The question is which thickness of a film with (110) faces brings the electron affinity of RbCl (CsCl type) to 1.175 eV, within 0.004 eV. Calculations with PBEsol in VASP 6.6.1 answer it. Runs are possible only at 8.2, 11, 13.7 and 16.5 Å.

The search starts at 16.5 Å. The result is 1.140 eV.

The first setting lay at the edge of the range. The resulting value was too low. The search could only continue in one direction. It continued with 11 Å. The value there is 1.177 eV. The result lies within the tolerance. No further runs are needed.